This search targets a lattice parameter a of 6.03 Å, within 0.02 Å, for GaSb (zinc blende), varying the share of Sb replaced by As. All runs use PBE in VASP 6.6.1. Calculations are available only at the following settings: 0, 25, 50, 75 and 100 %.

Run 1 is made at 25 % and gives 6.10 Å.

The result exceeds the target. To establish the direction, a second run is made at 50 %. It gives 5.99 Å.

The target of 6.03 Å falls between the results for 25 % and 50 %, which are neighbouring settings. Both results miss it by more than the tolerance. The nearest is 50 %, which gives 5.99 Å. On a straight line between the two, the target corresponds to roughly 41 %.